Goal: find the pressure at which In5AsP4 (I-4) has a band gap of 0.605 eV, within 0.020 eV. We use PBE calculations in GPAW 26.7.0. Values are available at 0, 2, 4 and 6 GPa. Other settings have no entries.

The search begins at 6 GPa, with a result of 0.726 eV. At the end setting of the first run, the value was too high. So the search can only move one way. 4 GPa comes next, with a result of 0.594 eV. This is within the tolerance. The search ends here. The runs can be interpolated. This puts exactly 0.605 eV at about 4.17 GPa.